To find the strain along [001] under uniaxial stress at which TiV2W3N6 (Imm2) has a uniaxial stress of 11.4 GPa within 1.0 GPa, runs at several settings are calculated with MACE-MPA-0 in MACE. Calculations are available only at -3, -1.5, +1.5 and +3 %.

The search begins at -1.5 %, which gives -7.5 GPa.

The value found up to this point is too low. More stretching needs more tensile stress, so the search moves to +3 %, where the result is 11.9 GPa.

That is close enough to the target of 11.4 GPa, and the search stops here.

Between the runs, a value of exactly 11.4 GPa would lie at roughly +2.88 %.